We look for the pressure that gives AlPb2BiO6 (Fm-3m) a density of 10.121 g/cm³, to within 0.030 g/cm³. Each run is an r2SCAN calculation in VASP. The choice of settings is fixed. Calculations can be done at 0, 4, 8 and 12 GPa, and at no other values.

Run one is at 0 GPa. It yields 9.686 g/cm³.

Here the result is too low. It is known that pressure raises the density. Following this, we try 4 GPa. It yields 9.919 g/cm³.

Draw a straight line through the last two results. It hits the target at about 7.5 GPa. We run the nearest setting, 8 GPa, and get 10.134 g/cm³.

It meets the tolerance. In total the search took three runs.